Identifying a crystal among crystals of space group R3c with a required band gap

Among 12 crystals of space group R3c, a crystal with a band gap of 3.7 eV, within 0.2 eV, is sought. The candidates are calculated individually with vdW-DF-C09 in SIESTA 5.4.2. Values of the volume per atom, known from earlier calculations, are listed for all candidates below.

| candidate | volume per atom (Å³) |
|---|---|
| TaAgO3 | 12.066 |
| ScBiO3 | 13.510 |
| RuBiO3 | 12.010 |
| SrHgCl3 | 29.849 |
| LiNbO3 | 10.588 |
| BiFeO3 | 12.106 |
| ScAlO3 | 9.799 |
| LiTaO3 | 10.562 |
| LuAlO3 | 10.014 |
| AlBiO3 | 10.996 |
| ScGaO3 | 10.746 |
| SrHgBr3 | 33.875 |

Earlier results for crystals of space group R3c show that those with a larger volume per atom mostly have a smaller band gap. This relation guides the choice of the next candidate.

For the first candidate, RuBiO3, the band gap comes out as 0.0 eV. Being too low, the last result points to a smaller volume per atom. ScAlO3, with 9.799 Å³, is calculated next and gives 4.7 eV. The straight line through the two most recent results reaches the target near a volume per atom of 10.269 Å³. LuAlO3, with 10.014 Å³, is the closest candidate left. Its result is 5.1 eV. LuAlO3 does not follow the expected trend: its result lies further from the target. This shows that volume per atom is not all that counts. The search continues. Since the value exceeds the target, the next candidate has a larger volume per atom. This is AlBiO3 (10.996 Å³), which yields 2.5 eV. The value lies below the target. Moving to a smaller volume per atom, the next choice is LiTaO3 (volume per atom: 10.562 Å³), with the result 3.7 eV. LiTaO3 meets the target with 3.7 eV, after five runs.